For CuInS2 (I-42d), the thickness of a film with (110) faces that gives a band gap of 0.67 eV, within 0.03 eV, is sought here with PBE+D3 in VASP 6.6.1. Before these calculations, all structures were relaxed with PBE. Calculations can be carried out only at the following settings: 3.9, 5.9, 7.9 and 9.9 Å.

The first run, at 5.9 Å, gives 0.92 eV. The result lies above the target, but one run cannot tell which way to move. At 3.9 Å, the second run gives 1.38 eV.

Wrong direction. At 9.9 Å, on the other side, the result is 0.61 eV. Since the results at 5.9 Å and 9.9 Å bracket the target, 7.9 Å is tried next and gives 0.68 eV. This meets the target of 0.67 eV within the tolerance, and no further runs are needed after four runs.

The table below gives every run from this study in the order it was carried out.

```
thickness (Å)	band gap (eV)
5.9	0.92
3.9	1.38
9.9	0.61
7.9	0.68
```